The aim is to find the strain along [001] under uniaxial stress at which NiAg (P4/mmm) has a density of 10.319 g/cm³, to within 0.004 g/cm³. Calculations use PBEsol in VASP 6.6.1. The available runs cover -2.4, -1.2, 0, +1.2 and +2.4 % and no other settings.

The first run, at 0 %, gives 10.288 g/cm³. Setting -2.4 % is tried next and gives 10.322 g/cm³. The choice follows from the last result being too low, since stretching a crystal usually lowers its density. With this, the target is met and the search is complete.